Among 11 films with (110) faces, we look for a band gap of 2.90 eV, within 0.10 eV. The band gap of each candidate is calculated in turn, with r2SCAN in the unnamed plane-wave code. Earlier calculations provide the mean nearest-neighbour distance for all candidates, listed here.

| candidate | crystal structure | film | mean nearest-neighbour distance (Å) |
|---|---|---|---|
| YPO4(110) | I4_1/amd | 9.7 Å | 1.6663 |
| NbN(110) | I4_1md | 5.1 Å | 2.1153 |
| NiW(110) | P4/mmm | 5.6 Å | 2.5513 |
| InAs(110) | zinc blende | 19.4 Å | 2.6329 |
| Nb2Au3(110) | I4/mmm | 8.1 Å | 2.8169 |
| TaCrO4(110) | I4_1md | 9.3 Å | 1.9013 |
| InSn(110) | P4/mmm | 11.7 Å | 3.1193 |
| Hf2TlCd(110) | – | 9 Å, Tl at the surface | 3.0282 |
| LiGe2N3(110) | Cmc2_1 | 9.6 Å | 1.8324 |
| V2Cd2O7(110) | C2/m | 16.6 Å | 1.7993 |
| Sc2PtIr(110) | P4/mmm | 9.1 Å | 2.7266 |

For films with (110) faces, earlier results give a useful rule: the mean nearest-neighbour distance and the band gap mostly move in opposite directions, so a larger mean nearest-neighbour distance points to a smaller band gap. We let this guide the search.

We begin with InSn(110), which gives 0.00 eV. Too low. We therefore choose NbN(110), with a smaller mean nearest-neighbour distance of 2.1153 Å, and obtain 0.26 eV. Since we are below the target, we move to a smaller mean nearest-neighbour distance. The candidate is YPO4(110) (1.6663 Å), and it gives 5.45 eV. From the last two results, a straight line suggests a mean nearest-neighbour distance of roughly 1.8869 Å. Among the candidates still open, TaCrO4(110) is closest with 1.9013 Å. It gives 1.78 eV. Fitting a straight line through the last two points, we aim for a mean nearest-neighbour distance of about 1.8296 Å. That leads us to LiGe2N3(110) (1.8324 Å), which gives 2.88 eV. This crystal is the one we were looking for, since its result lies within the tolerance of the target.